**Sodium vacancies screened for a given defect formation energy**

Among 10 sodium vacancies, we looked for a crystal with a defect formation energy of 3.8 eV, within 0.1 eV. Each candidate was calculated separately with MACE-MPA-0 in MACE. Earlier calculations had given the outward shift of the neighbours for every candidate. The values were as follows.

| candidate | crystal structure | defect | mean outward shift of neighbours (Å) |
|---|---|---|---|
| Na3LiAl4O8 | C2 | Na vacancy (site 2 of 2), cell of 31 atoms | 0.1 |
| Na6BiSb | P-6m2 | Na vacancy (next to 1 Bi, 7 Na and 3 Sb), cell of 23 atoms | −0.1 |
| NaSbO2 | C2/c | Na vacancy, cell of 31 atoms | 0.1 |
| Na2SO4 | Cmcm | Na vacancy (4-fold site), cell of 27 atoms | 0.1 |
| Na3BrCl2 | P-6m2 | Na vacancy (next to 6 Cl), cell of 23 atoms | 0.2 |
| Na2CaOF2 | P4/mmm | Na vacancy, cell of 23 atoms | 0.1 |
| Na2Te | antifluorite | Na vacancy, cell of 23 atoms | 0.1 |
| Na3GdBr6 | R3 | Na vacancy (site 3 of 3), cell of 29 atoms | 0.1 |
| Na3Bi | Fm-3m | Na vacancy (next to 4 Bi and 4 Na), cell of 31 atoms | −0.5 |
| NaAlI4 | Pnma | Na vacancy, cell of 23 atoms | 0.1 |

For sodium vacancies, earlier results had shown that the outward shift of the neighbours and the defect formation energy mostly rose together, with a larger outward shift of the neighbours giving a higher defect formation energy. We relied on this when choosing. We started with the Na vacancy in NaAlI4, which gave 2.7 eV. With the result too low, we chose the Na vacancy in Na3BrCl2, whose outward shift of the neighbours of 0.2 Å was larger. Its calculation gave 3.9 eV. This was the crystal we had been looking for, and the search ended there.